Among 10 crystals that contain boron, which one has an effective electron mass of 0.268 mₑ, within 0.010 mₑ? We calculate the effective electron mass one candidate at a time with PBE in CP2K. Earlier calculations provide the band gap for all of the candidates, collected in this table:

| candidate | band gap (eV) |
|---|---|
| Al2GaB3As6 (Cm) | 0.33 |
| AlBN2 (R3m) | 3.24 |
| ScAl2GaB2N6 (Cm) | 2.75 |
| InBO3 (Pmmn) | 1.71 |
| B3PN2 (Imm2) | 0.82 |
| Na2ZrAlBO6 (R3m) | 2.97 |
| AlGaBAs3 (C222_1) | 1.12 |
| B3BiSbAs (P3m1) | 0.41 |
| InBN2 (Cm) | 0.83 |
| ScGa2BN4 (Pm) | 2.22 |

We lean on earlier results for crystals that contain boron here, which show that those with a larger band gap mostly also have a larger effective electron mass.

Our first pick is ScAl2GaB2N6. It comes out at 0.963 mₑ. The result is too high, so a crystal with a smaller band gap comes next: Al2GaB3As6, with a band gap of 0.33 eV. It gives 0.269 mₑ. That settles it: this crystal is the one we were looking for.